The aim is to find the pressure at which AgCl (rock salt) has a static permittivity of 10.52, within 0.10. The static permittivity is calculated with PBE+D3(BJ) in VASP 6.6.1. The settings at which a run can be performed are 0, 2, 4, 6 and 8 GPa, and no intermediate values are available.

The first run, at 0 GPa, gives 11.81.
The first run used the outermost setting and gave a value that is too high. Only settings on one side remain, so the next run uses 2 GPa. It gives 10.48.
This is within the tolerance of the target, and the search stops after two runs.
Between the runs, the interpolated setting for exactly 10.52 is about 1.94 GPa.